## Finding the biaxial strain in the (010) plane that gives HfSnPb2O6 (Pmm2) a target minimum direct gap

The target is a minimum direct gap of 2.792 eV (within 0.007 eV) for HfSnPb2O6 (Pmm2). Calculations with PBE in VASP 6.6.1 locate the required biaxial strain in the (010) plane. Within this study, simulations are restricted to -2, -1, 0, +1 and +2 %.

Initially, at +1 %, the value is 2.699 eV. The value falls short of the target. Since a single run gives no direction, we try +2 % next, obtaining 2.652 eV.

Next comes -1 %, the setting closest to the linear estimate of about -1.0 %. It gives 2.769 eV. The linear estimate from the last two runs is about -1.6 %. At -2 %, nearest to it, the result is 2.792 eV. Since this matches the target of 2.792 eV within the tolerance, no further runs are needed.